Which of 13 films with (11-20) faces has a surface energy of 1.64 J/m², within 0.05 J/m²? We calculate the surface energy one candidate at a time with PET-MAD-S 1.6+D3(BJ) in UPET 0.3.1. Known values of the mean nearest-neighbour distance, taken from earlier calculations, are given for all candidates in the table.

| candidate | crystal structure | film | mean nearest-neighbour distance (Å) |
|---|---|---|---|
| ZnInAsSe(11-20) | R3m | 8.3 Å | 2.47 |
| InAlSb2(11-20) | R3m | 9.1 Å | 2.69 |
| KBiS2(11-20) | R-3m | 8.2 Å | 2.72 |
| Al5SbAs3P(11-20) | R3m | 4.1 Å | 2.39 |
| MgZn4SeS4(11-20) | R3m | 3.9 Å | 2.27 |
| Sc2SeC(11-20) | P3m1 | 5.7 Å | 2.19 |
| YAlO3(11-20) | R-3c | 5.3 Å | 1.91 |
| KZnP(11-20) | P6_3/mmc | 6.1 Å | 2.55 |
| GaInSb2(11-20) | P3m1 | 9.1 Å | 2.68 |
| In5As3P2(11-20) | R3m | 6.5 Å | 2.57 |
| Ga2S3(11-20) | R-3c | 6.2 Å | 2.29 |
| VAlC2(11-20) | R3m | 4.9 Å | 1.85 |
| AlBN2(11-20) | R3m | 7.1 Å | 1.59 |

Among films with (11-20) faces, a larger mean nearest-neighbour distance has mostly gone with a lower surface energy in earlier results, and the search uses this as a guide.

The first candidate is ZnInAsSe(11-20), with a surface energy of 0.60 J/m².

Below target, so we choose a smaller mean nearest-neighbour distance. VAlC2(11-20) (1.85 Å) gives 2.29 J/m².

The linear estimate from the last two results is a mean nearest-neighbour distance of about 2.09 Å. Sc2SeC(11-20), with 2.19 Å, is nearest among those left and gives 0.96 J/m².

A linear estimate based on the last two results gives a mean nearest-neighbour distance of about 2.02 Å. Of the remaining crystals, YAlO3(11-20) is closest at 1.91 Å, and its result is 1.68 J/m².

Here the search ends, since this is the crystal that was looked for.